### Searching crystals that contain sodium for a given effective hole mass

This search looks for a crystal with an effective hole mass of 1.27 mₑ, within 0.04 mₑ, among 10 crystals that contain sodium. The effective hole mass is calculated with mBJ in VASP 6.6.1, one candidate at a time. The structures used here come from a prior relaxation with r2SCAN.

The table below gives the known band gap of each candidate. The values are taken from earlier calculations.

| candidate | structure | band gap (eV) |
|---|---|---|
| NaY2FeO6 | R-3 | 1.8 |
| NaCdAgSiS4 | I-4 | 2.8 |
| Na2Zn2O3 | P2_1/c | 3.2 |
| KNaH2SeS | Pm | 4.6 |
| K2Na2H4SeS3 | Cm | 5.1 |
| KNaH2S2 | Pm | 5.4 |
| NaLiB2C2 | P-6m2 | 2.0 |
| NaPb2BiO6 | P4mm | 1.3 |
| NaAg7O4 | R-3m | 1.1 |
| Na2Bi2S3O | Imm2 | 0.6 |

Among crystals that contain sodium, a larger band gap mostly goes with a larger effective hole mass. The search uses this to choose the next candidate.

The first candidate is KNaH2SeS. Its effective hole mass comes out as 1.53 mₑ.

The value is too high. Na2Zn2O3 is calculated next, because its band gap of 3.2 eV is smaller. The result is 1.27 mₑ.

This crystal is the one that was looked for. The search ends here.